ZrGeO4 (I-4m2): finding the pressure that gives a chosen minimum direct gap

This section determines the pressure at which ZrGeO4 (I-4m2) attains a minimum direct gap of 5.093 eV, with a tolerance of 0.020 eV. All runs use HSE06@PBE in GPAW. A separate relaxation with PBEsol supplied the crystal structures. Only the settings 0, 2, 4, 6 and 8 GPa can be computed.

The search starts at 2 GPa, where the value is 5.204 eV.

With the value above the target, a probe at 0 GPa follows. It returns 5.092 eV. This value is close enough to the target of 5.093 eV. No further run is needed.